## Finding the share of Se replaced by Te at which Sn2Se3S (P2/m) reaches a set formation energy

Target: a formation energy of -0.186 eV/atom, within 0.010 eV/atom, for Sn2Se3S (P2/m). Setting varied: share of Se replaced by Te. Method: PBE+D3(BJ) in VASP. No setting other than 0, 16.7, 66.7, 83.3 and 100 % can be run.

Run one, at 0 %: -0.402 eV/atom. Starting from an end of the range gave a value that was too low. All remaining settings lie on one side, and 66.7 % is next. The result is -0.247 eV/atom. The linear estimate from the last two runs is about 93 %. The closest setting available is 100 %, which gives -0.187 eV/atom. This matches the target within the tolerance. The search ends here, after three runs.